Among 10 crystals that contain zirconium, the search looks for one with a transverse speed of sound of 3.77 km/s, within 0.06 km/s. Each candidate is calculated separately with PET-OMat-S in UPET 0.3.1.

The mean atomic mass of each candidate is already known and is listed below.

| candidate | structure | mean atomic mass (u) |
|---|---|---|
| Zr4Ta2CN5 | P3m1 | 67.40 |
| Zr5HfO6 | P-6 | 60.88 |
| ZrTi2N3 | Cmcm | 38.16 |
| Zr3NiSi4 | Pm | 55.59 |
| ZrZn3 | Cu3Au type | 71.84 |
| SrZrSi2 | Amm2 | 58.75 |
| Zr3HfC4 | Pm-3m | 62.53 |
| K2ZrWO6 | P4/mmm | 44.93 |
| Zr3CN2 | P6_3/mmc | 52.28 |
| ZrTi2WN4 | P-3m1 | 53.35 |

In crystals that contain zirconium, the transverse speed of sound is mostly lower when the mean atomic mass is higher, as earlier results show. The search uses this trend to pick candidates.

1. First calculated is K2ZrWO6. Its transverse speed of sound comes out as 4.18 km/s.
2. The result is too high, so the next candidate has a higher mean atomic mass: Zr3CN2, with 52.28 u. It gives 4.49 km/s.
3. Against expectation, Zr3CN2 moves the result away from the target. Since mean atomic mass does not account for everything, the search proceeds. To lower the result, the search moves to a higher mean atomic mass, choosing Zr5HfO6 (60.88 u). Its result is 3.79 km/s.

The result is close enough to the target, and the search stops at this crystal.